**Reaching a chosen volume per atom in PbSe (rock salt) by adjusting the biaxial strain in the (110) plane**

The target is a volume per atom of 28.9 Å³ (within 0.1 Å³) for PbSe (rock salt). Calculations with HSE12 in the unnamed plane-wave code locate the required biaxial strain in the (110) plane. The accessible settings are limited to -2.4, -1.2, 0, +1.2 and +2.4 %.

We start at 0 % and obtain 29.3 Å³. The value so far is too high. Since stretching a crystal usually gives it more volume, the next run uses -1.2 % and gives 28.9 Å³. This value is within the tolerance, and the search stops here after two runs.